### Choosing the pressure for a target volume per atom in Ba2ZrTiO6 (P4/mmm)

This section looks for the pressure that brings the volume per atom of Ba2ZrTiO6 (P4/mmm) to 12.957 Å³ within 0.050 Å³. Each run is a PET-OMAD-S calculation in UPET 0.3.1. The settings we are able to run are 0, 4, 8, 12 and 16 GPa, and no others.

The first setting is 0 GPa, which gives 13.571 Å³. A value that is too high has to be corrected, and because pressure lowers the volume per atom, the correction means going to 8 GPa. That run gives 12.973 Å³. This value is close enough to the target, and we stop after two runs.